The linear thermal expansion coefficient at 300 K of InAg3 (Cu3Au type) is to be brought to 15.09 ×10⁻⁶/K, within 0.30 ×10⁻⁶/K. The required pressure is found by runs with PBEsol, done in VASP. Only the settings 0, 2.5, 5 and 7.5 GPa are available for runs.

The search is started at 0 GPa. The result is 20.11 ×10⁻⁶/K. Too high a value was returned by the first run. That run had been made at an extreme setting. For this reason the remaining candidates all lie on one side, and 5 GPa is taken next. The result is 15.11 ×10⁻⁶/K. With this, the tolerance is met after two runs. No further runs are made.